**Screening films with (110) faces by ionisation energy**

We have 12 films with (110) faces and want one whose ionisation energy is 4.17 eV, give or take 0.10 eV. We calculate the ionisation energy for one candidate after another with SCAN in VASP 6.6.1. Before these calculations, we relax the crystal structures with a different method, r2SCAN.

Here is the band gap for each candidate, taken from earlier calculations.

```
candidate	crystal structure	film	band gap (eV)
ZrCoBi(110)	half-Heusler	11.0 Å	0.2
CuInS2(110)	I-42d	7.8 Å	0.9
YN(110)	rock salt	6.9 Å	1.2
SrTe(110)	rock salt	11.9 Å	1.8
Si3Ge(110)	Pmma	6.9 Å, H-capped	2.1
ScInN2(110)	P4/mmm	9.1 Å	0.2
CdS(110)	zinc blende	6.2 Å	2.1
ZrSeS(110)	Imma	10.7 Å	0.9
SiO2(110)	C222_1	4.4 Å	6.3
BaSe(110)	rock salt	6.9 Å	1.4
SrS(110)	rock salt	4.2 Å	3.2
CsCl(110)	CsCl type	14.1 Å	5.1
```

Earlier results for films with (110) faces show that those with a larger band gap mostly have a higher ionisation energy. We use that to pick which candidate to try.

We try ZrSeS(110) first and find 6.02 eV. The result is above the target, so we go for a smaller band gap. With ZrCoBi(110), at 0.2 eV, we get 4.13 eV. The calculation for ZrCoBi(110) gives 4.13 eV, and that meets the target.